# Which strain along [100] under uniaxial stress gives AlAgSe2 (I-42d) the wanted volume per atom

Search log for AlAgSe2 (I-42d): which strain along [100] under uniaxial stress gives a volume per atom of 24.119 Å³, with a tolerance of 0.008 Å³? Each point is a PBEsol calculation in the unnamed code. Available settings for the runs: -2, -1, 0, +1 and +2 %, and no others.

The search starts at 0 %, which gives 24.048 Å³. Current result is too low, and stretching a crystal usually gives it more volume. That points to +1 %, which comes out at 24.086 Å³. The target should fall at about +1.9 %, going by a straight line through the last two runs. +2 % is the nearest available choice and gives 24.123 Å³. This meets the tolerance. Search finished.